This section determines the pressure at which ZrTaGe2 (Pmm2) has a lattice parameter b of 4.2432 Å, within 0.0020 Å, using LDA in GPAW 26.7.0. Runs are restricted to 0, 2.5, 5 and 10 GPa, and no intermediate settings can be computed.

At 0 GPa, the first run gives 4.2832 Å. Because pressure usually shortens the lattice parameters, a value that is too high calls for a move toward 2.5 GPa. The run there gives 4.2726 Å. According to a straight line through the last two runs, about 9.4 GPa should meet the target. The run at 10 GPa, the closest setting, gives 4.2438 Å. The target of 4.2432 Å is met within the tolerance, and no further runs are needed.